# Finding the thickness of a film with (11-20) faces that gives KYF4 (R-3m) the wanted surface energy

For KYF4 (R-3m), the surface energy should come to 0.383 J/m², within 0.007 J/m², and the task is to find the thickness of a film with (11-20) faces that does this. Calculations are made with SevenNet-l3i5 in SevenNet. The calculations can be set up at 4, 6, 8.1 and 10.1 Å, and at no other settings.

The first run, at 10.1 Å, gives 0.423 J/m². The value from the first run, taken at an end of the range, was too high. The settings left to try all lie on the same side of it. Of these, 8.1 Å is next, with a result of 0.381 J/m². That is close enough to the target of 0.383 J/m², and the search stops after two runs.